A target elastic constant C44 among crystals that contain cadmium

We search 12 crystals that contain cadmium for an elastic constant C44 of 31 GPa, within 2 GPa, running MACE-MPA-0+D3(BJ) in MACE for one candidate at a time. For each candidate, the formation energy from earlier calculations is listed here.

| candidate | structure | formation energy (eV/atom) |
|---|---|---|
| Zn3CdSe4 | P-43m | -0.6509 |
| Mg2ZnCdO4 | R3m | -2.1268 |
| Zn2Be3Cd2Te7 | R3m | -0.2663 |
| Zn2Cd4SeS5 | P3m1 | -0.6886 |
| ScInCdO4 | R3m | -2.2652 |
| CdPbSeS | R3m | -0.5887 |
| MgAl4CdO8 | F-43m | -2.9088 |
| Zn2Be3Cd2Se7 | R3m | -0.6035 |
| AlCd2CuTe4 | I-42m | -0.2878 |
| Zn2Be3Cd2S7 | R3m | -0.8261 |
| ZnCd2Te2S | P3m1 | -0.3692 |
| MgZn3CdO5 | R3m | -1.7121 |

The choice is guided by earlier results for crystals that contain cadmium, where a higher formation energy mostly went along with a lower elastic constant C44.

The calculation for AlCd2CuTe4, our first candidate, gives an elastic constant C44 of 21 GPa.

Because the result is too low, CdPbSeS is calculated next. Its formation energy of -0.5887 eV/atom is lower, and it yields 30 GPa.

That matches the target within the tolerance. This crystal is the one we were looking for.